Our goal here: a density of 5.793 g/cm³ for Al3In5N8 (P3m1), within 0.010 g/cm³, by choosing the right biaxial strain in the (0001) plane. All runs are done with PET-OMat-S in UPET 0.3.1. Calculations are limited to this set: -1.6, -0.8, 0, +0.8 and +1.6 %.

We start at +0.8 % and get 5.637 g/cm³. We know that stretching a crystal usually lowers its density. With the current value too low, that points towards -0.8 %, and the run there gives 5.768 g/cm³. Since the last step went the right way without reaching the target, we try -1.6 %, further on, which gives 5.836 g/cm³. Between -1.6 % and -0.8 % there is no further setting to try, and neither of them lands within the tolerance of the target. Of the two, -0.8 % comes closest with 5.768 g/cm³. If we draw a straight line between the results, 5.793 g/cm³ is reached at about -1.09 %.